# Searching among bismuth-doped crystals for a crystal with a chosen substitution energy

The search covers 13 bismuth-doped crystals and looks for a substitution energy of 4.93 eV, allowing 0.20 eV. Candidates are calculated singly with r2SCAN, using GPAW.

As a starting point, the workflow draws on earlier calculations of the distance to the site's neighbours, listed here for every candidate.

```
candidate    crystal structure                      defect  mean distance to neighbours (Å)
Ti3NbO8                   Pmm2  Bi-doped, cell of 24 atoms                            2.247
Si4SnC5                   P3m1  Bi-doped, cell of 40 atoms                            2.237
Si7Sn                     Amm2  Bi-doped, cell of 32 atoms                            2.630
Ga3CuAs2Te2              P-4m2  Bi-doped, cell of 32 atoms                            2.663
TaNbVN3                     R3  Bi-doped, cell of 24 atoms                            2.395
SiGe2                    I-4m2  Bi-doped, cell of 30 atoms                            2.703
HfSnS4                    Imma  Bi-doped, cell of 24 atoms                            2.721
SnSiO4                 P-42_1m  Bi-doped, cell of 24 atoms                            2.156
RuTe2                     Pa-3  Bi-doped, cell of 24 atoms                            2.763
Ge2TeSe                    R3m  Bi-doped, cell of 28 atoms                            2.987
SnPb3Te3Se              P4/mmm  Bi-doped, cell of 32 atoms                            3.209
SnC                zinc blende  Bi-doped, cell of 32 atoms                            2.346
CdAs2                   I4_122  Bi-doped, cell of 24 atoms                            2.831
```

Since, among bismuth-doped crystals, the substitution energy has mostly been lower where the distance to the site's neighbours is larger, the workflow takes this into account when choosing the next candidate. Beginning with Bi-doped SnPb3Te3Se, the workflow obtains a substitution energy of 1.74 eV. The result falls short of the target, so the search moves to Bi-doped HfSnS4, whose distance to the site's neighbours of 2.721 Å is smaller. It gives 5.00 eV. With this value the crystal meets the requirement, and no further candidates need to be calculated.